**Candidates from crystals that contain aluminium for a given minimum direct gap**

Using SIESTA with LDA, candidates among 13 crystals that contain aluminium are calculated one by one until one has a minimum direct gap of 3.36 eV, within 0.10 eV. Before these calculations, all structures had been relaxed using r2SCAN. Known mean atomic masses of the candidates:

\begin{tabular}{lr}
\hline
candidate & mean atomic mass (u) \\
\hline
ScAl3B4N8 (Pm) & 17.57 \\
Al7GaAs8 (P-4m2) & 53.62 \\
GaAlN2 (Cm) & 31.18 \\
TaAlFe2 (Heusler) & 79.91 \\
Sc2AlInO6 (R3) & 32.77 \\
Sc2Al3BN6 (Cm) & 22.14 \\
Al5In3As8 (P3m1) & 67.42 \\
ZnAl4CdO8 (F-43m) & 29.55 \\
Al2O3 (R3m) & 20.39 \\
Al2Ga3Sb4As (Imm2) & 82.51 \\
Al3InO6 (Cm) & 29.18 \\
Mg3AlGaO6 (R3m) & 24.15 \\
Al3In2N5 (Immm) & 38.06 \\
\hline
\end{tabular}

Choice of candidate uses a trend from earlier results: among crystals that contain aluminium, those with a higher mean atomic mass mostly have a smaller minimum direct gap.

For Al3In2N5, taken first, the minimum direct gap is 2.09 eV. The result lies below the target. The next candidate therefore has a lower mean atomic mass: Al2O3, at 20.39 u, which gives 4.30 eV. By a straight-line estimate the target lies at a mean atomic mass of about 27.91 u. Next is Al3InO6 (29.18 u), the closest left: 3.40 eV. Close enough to 3.36 eV, so this crystal is the answer. Stopped after three runs.